The search described below seeks the biaxial strain in its plane at which GaSe (single layer) has a band gap of 1.66 eV, within 0.04 eV, with every run done with LDA in VASP 6.6.1. Runs are available at -2, -1, 0, +1 and +2 % and at no other settings, which means the setting in question can only be one of these.

At 0 %, the first value obtained is 2.16 eV. As the result is too high and the direction of change is not yet known, the next run is placed at -2 %, which yields 2.48 eV.

A straight line through the last two runs reaches the target at about +3.1 %, so the nearest available setting, +2 %, is taken next and gives 1.68 eV. This lies within the tolerance, so the search ends here after three runs.

Taken together, the runs described above are summarized below in the order of their execution.

| strain (%) | band gap (eV) |
|---|---|
| 0 | 2.16 |
| -2 | 2.48 |
| 2 | 1.68 |